We searched 11 crystals of two elements for one with a maximum atomic spin moment of 2.47 μB (within 0.10 μB). Candidates were calculated one after another with LDA (VWN) in FLEUR. We did not relax the structures again. They had been relaxed earlier with PBE. Each candidate's density of states near the Fermi level had been calculated earlier. These values are given below.

| candidate | DOS within 0.2 eV of the Fermi level (states/eV per atom) |
|---|---|
| Fe3Pt (Cu3Au type) | 1.21 |
| FeO (rock salt) | 0.70 |
| LuRu5 (P6/mmm) | 1.92 |
| Ni5Pt (P2/m) | 1.77 |
| Fe2Ni (I4/mmm) | 0.86 |
| MnSi (P2_13) | 0.83 |
| NiO (rock salt) | 0.99 |
| FeNi (P4/mmm) | 0.68 |
| Co2Mo (cubic Laves) | 1.77 |
| Ni2Pt (I4/mmm) | 1.74 |
| Fe7Ni (C2/m) | 1.03 |

Among crystals of two elements, a higher density of states near the Fermi level had mostly gone with a smaller maximum atomic spin moment in earlier results, and we chose candidates accordingly.

The search began with Ni2Pt. Its maximum atomic spin moment was 0.69 μB. The value was below the target. We moved to a lower density of states near the Fermi level and took Fe7Ni (1.03 states/eV per atom), which gave 2.45 μB. So this was the crystal in question, found after two runs.